### Which of the films with (11-20) faces has the wanted ionisation energy?

Among 11 films with (11-20) faces, we look for one with an ionisation energy of 5.361 eV, within 0.070 eV. The ionisation energy is calculated with LDA using SIESTA, for one candidate after another. We begin with what is already known. Earlier calculations provide the band gap for every candidate, and these values are collected here.

\begin{tabular}{lrrr}
\hline
candidate & crystal structure & film & band gap (eV) \\
\hline
ScInCdO4(11-20) & R3m & 5.1 Å & 1.43 \\
GeSnTeSe(11-20) & R3m & 4.2 Å & 0.83 \\
ZnSiN2(11-20) & P3m1 & 9.1 Å & 1.25 \\
CdHgSeS(11-20) & R3m & 6.4 Å & 1.30 \\
Hg2AsI(11-20) & R3m & 6.7 Å & 1.51 \\
NaBiF4(11-20) & R-3m & 8.0 Å & 3.97 \\
Al2Ga4Sb3As3(11-20) & – & 8 Å, Sb at the surface & 0.56 \\
LiNbO3(11-20) & R3c & 7.6 Å & 2.60 \\
Ba2PCl(11-20) & R-3m & 4.6 Å & 1.87 \\
ZnSnN2(11-20) & R3m & 5.1 Å & 0.18 \\
MgSnCS(11-20) & R3m & 3.8 Å & 0.90 \\
\hline
\end{tabular}

In earlier results for films with (11-20) faces, the band gap and the ionisation energy have mostly risen together, so that a larger band gap usually means a higher ionisation energy. We follow this pattern when choosing the next candidate.

1. We begin with Hg2AsI(11-20). Its ionisation energy comes out as 5.594 eV.
2. This is above the target. A smaller band gap should help. CdHgSeS(11-20) has a band gap of 1.30 eV, and its result is 5.783 eV.
3. Here the result for CdHgSeS(11-20) went the wrong way, against what the rule of thumb suggests. The band gap is therefore not all that counts. We continue with the search. We need to bring the value down, so the next crystal should have a smaller band gap. We pick MgSnCS(11-20) (0.90 eV) and get 5.396 eV.

This crystal therefore meets the target, and the search stops after three runs.